## Finding the right pressure for a target band gap in MgGeO3 (R-3)

My question here is simple: what pressure brings the band gap of MgGeO3 (R-3) to 4.303 eV, give or take 0.020 eV? To find out, I ran PBE calculations in GPAW. I used crystal structures that had already been relaxed with PBEsol. I could only run the calculations at 0, 1.5, 3 and 6 GPa, so the answer has to come from those settings.

The first calculation, at 0 GPa, comes out at 4.000 eV. Because I had started at an extreme setting and fallen short, there was only one direction left to go. I moved to 3 GPa and obtained 4.156 eV. Fitting a straight line to the last two runs points to about 5.8 GPa. The nearest setting, 6 GPa, gives 4.303 eV. With 4.303 eV at 6 GPa, I have reached 4.303 eV within the tolerance, after three runs.

The following table collects each of the runs mentioned so far, from first to last.

\begin{tabular}{lr}
\hline
pressure (GPa) & band gap (eV) \\
\hline
0 & 4.000 \\
3 & 4.156 \\
6 & 4.303 \\
\hline
\end{tabular}